Among 14 crystals of space group I4/mmm that contain selenium, one with a maximum zone-centre phonon frequency without LO shift of 150 cm⁻¹, within 10 cm⁻¹, is sought. Candidates are calculated one at a time with PBEsol in VASP 6.6.1.

Already known for each candidate is the mean atomic mass, listed as follows.

| candidate | mean atomic mass (u) |
|---|---|
| SnPb4Se2S3 | 120.16 |
| P2SeO2 | 34.58 |
| Cd3TeSe2 | 103.80 |
| SnPb2SeS2 | 112.70 |
| TlCu2Se2 | 97.88 |
| Ge3Te2Se | 92.01 |
| MgSn2SeS2 | 67.47 |
| Sb2SeO2 | 70.90 |
| Sn3TeSe2 | 106.95 |
| KCu2Se2 | 64.83 |
| Pb3Te2Se | 159.30 |
| ZnPb2TeSe2 | 127.55 |
| BaCu2Se2 | 84.47 |
| Sn3Te2Se | 115.05 |

Earlier results for crystals of space group I4/mmm that contain selenium show that those with a higher mean atomic mass mostly have a lower maximum zone-centre phonon frequency without LO shift. The choice of candidate follows this rule. For P2SeO2, the first candidate, the maximum zone-centre phonon frequency without LO shift comes out as 482 cm⁻¹. Since the result lies above the target, the next candidate should have a higher mean atomic mass. The choice is ZnPb2TeSe2 (127.55 u), giving 156 cm⁻¹. With this value inside the tolerance, the search is complete after two runs.